Picking a crystal by volume per atom among crystals that contain indium

The question is which of 17 crystals that contain indium has a volume per atom of 14.9 Å³, within 0.8 Å³. I calculated the volume per atom with rev-vdW-DF2 in CP2K, one candidate at a time. The mean atomic mass is already known for every candidate:

```
candidate    structure  mean atomic mass (u)
ScInN2            P3m1                    47
ZnIn2Se4           I-4                    87
AlInP2           P-4m2                    51
InPt2Sb         Pmn2_1                   157
InB3P2N2            Cm                    30
ScInPd2        Heusler                    93
In2B2SbN3           Cm                    52
GaInSb2          P-4m2                   107
Ga2In3As3P2        R3m                    77
In4Se3S           P3m1                    91
InB3N4           P-43m                    25
Y3InN4           Pm-3m                    55
In3AsP2          I-4m2                    80
Y6GaInC2         Fm-3m                    74
InSbTe2Se           Cm                   114
Nb6InSn           Pm-3                    99
InGeSbTe4          R3m                   117
```

For crystals that contain indium, earlier results suggest that those with a higher mean atomic mass mostly have a larger volume per atom too. That helps narrow down which candidate to try.

1. Starting with AlInP2, the calculated volume per atom is 23.3 Å³.
2. Since the result is above the target, I picked a crystal with a lower mean atomic mass, InB3P2N2 with 30 u, and got 11.4 Å³.
3. The value falls short, so the search moves to a higher mean atomic mass. ScInN2, with 47 u, comes out at 15.2 Å³.

This crystal fits 14.9 Å³, which means the search is over after three runs.